We look for the pressure that brings the lattice parameter a of HfAl2PbO6 (P4/mmm) to 3.6637 Å (tolerance 0.0020 Å), calculating with r2SCAN in VASP. Keep in mind that runs are restricted to 0, 2, 4 and 6 GPa.

At 0 GPa, the result is 3.6850 Å. We are too high at the moment. Since pressure usually shortens the lattice parameters, 2 GPa is the sensible next step. It comes out at 3.6745 Å.

The last two runs, joined by a straight line, point to about 4.1 GPa. So the next run is at 4 GPa, the nearest setting available, and it gives 3.6645 Å. That meets the target. At 4 GPa, the value is 3.6645 Å, and the search took three runs.